The question is which strain along [111] under uniaxial stress brings the volume per atom of BaZrO3 (cubic perovskite) to 14.335 Å³, within 0.010 Å³. It is answered by LDA calculations carried out with SIESTA 5.4.2. Runs are available at -2, -1, 0, +1 and +2 % and at no intermediate or further settings.

The first run, at 0 %, gives 14.301 Å³. It is known that stretching a crystal usually gives it more volume. With the current value too low, this points to +1 % as the next setting. The run gave 14.365 Å³. No available setting meets the target. The neighbouring settings 0 % and +1 % give results on either side of 14.335 Å³, both outside the tolerance. +1 % comes closest with 14.365 Å³, and linear interpolation places the target at about +0.5 %.